Here is a search problem. Which of these 11 films that contain antimony has an electron affinity of 4.32 eV to within 0.03 eV? We answer it with VASP 6.6.1 at the r2SCAN level, one candidate after another. A relaxation with LDA provided the crystal structures for these calculations. We start from the band gap of the candidates, which earlier calculations provide:

| candidate | crystal structure | film | band gap (eV) |
|---|---|---|---|
| GaInSb2(100) | Pmn2_1 | 8.8 Å | 1.21 |
| AlGa2Sb3(11-20) | P3m1 | 4.3 Å | 1.38 |
| Al5InSb6(10-10) | P31m | 6.5 Å | 0.74 |
| LiZnSb(11-20) | P6_3mc | 8.7 Å | 0.87 |
| AlSb(110) | zinc blende | 15.2 Å | 0.73 |
| Sb4Te3S3(010) | C2/m | 8.1 Å | 1.00 |
| InSb(110) | zinc blende | 11.4 Å | 0.80 |
| Si15Sb2N18(0001) | – | 7 Å, Sb at the surface | 1.80 |
| In5Sb3As2(110) | – | 11 Å, As at the surface | 0.77 |
| Ga3SbAs2(10-10) | – | 10 Å, Sb at the surface | 0.43 |
| Si6SbN5O3(110) | – | 14 Å, Sb at the surface | 0.84 |

Earlier results for films that contain antimony show that those with a larger band gap mostly have a smaller electron affinity. We use this to guide the choice.

We start with Sb4Te3S3(010), which gives 4.01 eV. This is too low, so a crystal with a smaller band gap is chosen next: AlSb(110), with a band gap of 0.73 eV. It gives 4.32 eV. So this crystal is the one we were looking for.